# Finding the pressure that gives TiPbSO2 (Amm2) a chosen lattice parameter c

Our question is at what pressure the lattice parameter c of TiPbSO2 (Amm2) reaches 5.72 Å, allowing a tolerance of 0.01 Å. To answer it, we run calculations with optB86b-vdW in VASP. Only 0, 4, 8 and 12 GPa are available as settings for the runs, and any answer must be chosen from among them.

The first run is made at 4 GPa and gives a value of 5.64 Å. Since the result so far is too low and since pressure usually shortens the lattice parameters, the sensible next step is 0 GPa. Running it gives 5.72 Å. This is close enough to 5.72 Å to count as a match, so no further runs are needed. In total we made two runs.